## Which biaxial strain in the (001) plane gives Ta2Mo2Se3S5 (Pm) the required mean nearest-neighbour distance

The task is to find the biaxial strain in the (001) plane at which the mean nearest-neighbour distance of Ta2Mo2Se3S5 (Pm) reaches 2.4550 Å, within 0.0005 Å. PBE+D3(BJ) calculations in VASP provide the answer. The available runs cover -1, -0.5, 0, +0.5 and +1 % and no settings in between.

We start at +1 % and obtain 2.4608 Å. The current result is too high, and stretching a crystal usually moves its atoms apart. The search therefore tries +0.5 % next and obtains 2.4579 Å. The linear estimate from the last two runs puts the target near 0.00 %. We run the closest setting, 0 %, and get 2.4553 Å. This is close enough to 2.4550 Å to meet the tolerance, so no further runs follow.